We want the biaxial strain in the (0001) plane at which SiSnC2 (R3m) has a volume per atom of 13.405 Å³. A deviation of up to 0.030 Å³ is acceptable. The calculations use PBEsol in GPAW. Only the settings 0, +0.8, +1.6 and +2.4 % are open to us.

The starting point is 0 %. There the value is 13.048 Å³.

At this point the value is too low. A known fact helps here: stretching a crystal usually gives it more volume. It points the search toward +1.6 %. The value for +1.6 % is 13.400 Å³.

The result is close enough to 13.405 Å³. The search is complete after two runs.